Here 12 films that contain germanium are screened for a work function of 4.052 eV, within 0.020 eV. The work function of each candidate is computed separately with r2SCAN in the unnamed plane-wave code.

Earlier calculations provide the mean nearest-neighbour distance of the candidates. The following table summarises them.

| candidate | crystal structure | film | mean nearest-neighbour distance (Å) |
|---|---|---|---|
| ThGe2(100) | Cmmm | 6.0 Å | 2.7581 |
| NiPtSiGe(010) | Pmc2_1 | 6.0 Å | 2.3194 |
| NiPdSiGe(100) | – | 8 Å, Ge at the surface | 2.3305 |
| ZrGeTe(100) | P4/nmm | 3.8 Å | 2.7365 |
| CoIrSiGe(100) | P2_1 | 4.7 Å | 2.3632 |
| AuGe2Sn2(010) | – | 12 Å, Ge at the surface | 2.7464 |
| TiPdGe(10-10) | P-62m | 13.2 Å | 2.5467 |
| Ni2SiGe(100) | P2_1 | 9.1 Å | 2.3272 |
| W2SiGe(11-20) | P-6m2 | 7.8 Å | 2.4938 |
| Ni2PtRuSi2Ge2(010) | – | 12 Å, Ru at the surface | 2.3317 |
| Pt2SiGe(010) | P2_1/m | 7.3 Å | 2.3931 |
| Ni3Ge(311) | Cu3Au type | 6.4 Å | 2.3527 |

Among films that contain germanium, a larger mean nearest-neighbour distance mostly goes with a smaller work function, as earlier results show. The search uses this to choose the next candidate. The search starts with Ni3Ge(311), which gives 4.686 eV. Since the result is too high, ThGe2(100) is chosen next for its larger mean nearest-neighbour distance of 2.7581 Å. It yields 4.038 eV. The result meets the target of 4.052 eV within the tolerance. This crystal is the one sought, and the search ends after two runs.